## Which pressure gives Fe2AsI (R3m) the density of states near the Fermi level we want

What pressure puts the density of states near the Fermi level of Fe2AsI (R3m) at 0.91 states/eV per atom? Within 0.01 states/eV per atom is good enough. We try settings one by one with rev-vdW-DF2 in VASP. Runs are possible at 1.5, 3, 4.5 and 6 GPa. That's the full list.

We start at 4.5 GPa. That gives 0.94 states/eV per atom. The value is too high. To see which way it moves, we need a second run. At 6 GPa it's 0.97 states/eV per atom. Draw a straight line through the last two runs. It hits the target at about 3.0 GPa. The nearest setting we can use is 3 GPa. There we get 0.91 states/eV per atom. That is inside the tolerance. We end the search after three runs.